For Ba2TiSnO6 (Pmm2) we set out to find the pressure at which its mean nearest-neighbour distance reaches 2.1313 Å, within 0.0010 Å, by calculation with PET-MAD-S 1.6+D3(BJ) in UPET. Only the settings 0, 3, 6, 9 and 12 GPa were available for runs, and no values between them have been computed.

The search opened with a run at 9 GPa, which gave 2.1098 Å. Since pressure usually brings the atoms closer together, and the value found so far was too low, the search shifted to 6 GPa, where the result was 2.1159 Å.

Drawing a straight line through the two most recent results puts the target near -1.6 GPa. We therefore chose 0 GPa, which is as close as the settings allow, and found 2.1311 Å. That is close enough to the target of 2.1313 Å, and no further runs were needed.